Determination of the biaxial strain in the (0001) plane at which LaLuO3 (P3m1) attains a given in-plane stress

Calculations with PBEsol in VASP are used to determine the biaxial strain in the (0001) plane at which the in-plane stress of LaLuO3 (P3m1) equals 2.330 GPa, within 0.400 GPa. Calculations can be carried out at the following settings only: -1.6, -0.8, +0.8 and +1.6 %.

A first run is made at +1.6 %, and a value of 4.182 GPa is obtained. It is known that more stretching needs more tensile stress. With the current value too high, the setting is therefore moved to +0.8 %, and 2.163 GPa is obtained. The result agrees with the target within the tolerance, so the search is stopped after two runs.